This search looks for a crystal with an ionisation energy of 7.70 eV, within 0.09 eV, among 12 films that contain oxygen. Each candidate in turn gets an r2SCAN calculation in the unnamed code.

The following table lists the mean nearest-neighbour distance for each candidate, taken from earlier calculations.

| candidate | crystal structure | film | mean nearest-neighbour distance (Å) |
|---|---|---|---|
| KBrO3(11-20) | R3m | 14.8 Å | 1.889 |
| Sc2O3(0001) | R-3c | 4.8 Å | 1.948 |
| SrCaTi2O6(100) | I-42m | 8.1 Å | 1.984 |
| HfTiO4(001) | P2/c | 10.2 Å | 1.893 |
| SrMoO4(001) | I4_1/a | 12.2 Å | 1.902 |
| HfO2(100) | P4_2/nmc | 8.9 Å | 2.050 |
| SrTiO3(100) | I4/mcm | 5.6 Å | 1.960 |
| Mg2SnO4(100) | Pbam | 13.0 Å | 1.995 |
| ThSO(100) | P4/nmm | 9.8 Å | 2.511 |
| LaBiO4(001) | C2/c | 10.3 Å | 2.129 |
| Zn2CuAs2O8(001) | P-1 | 12.6 Å | 1.745 |
| MgZn2Cd3O6(10-10) | P31m | 10.1 Å | 1.984 |

The choice follows a trend in earlier results for films that contain oxygen: where the mean nearest-neighbour distance is larger, the ionisation energy is mostly lower.

First, we calculate Mg2SnO4(100) and obtain 6.77 eV. This is too low, so the next candidate has a smaller mean nearest-neighbour distance: KBrO3(11-20), at 1.889 Å. It gives 6.69 eV. The result for KBrO3(11-20) increases the distance to the target, against expectation from its mean nearest-neighbour distance. The search proceeds with other candidates. To bring the result up toward the target, we choose a smaller mean nearest-neighbour distance: Zn2CuAs2O8(001) with 1.745 Å, giving 7.74 eV. The search therefore ends with this crystal as the one sought.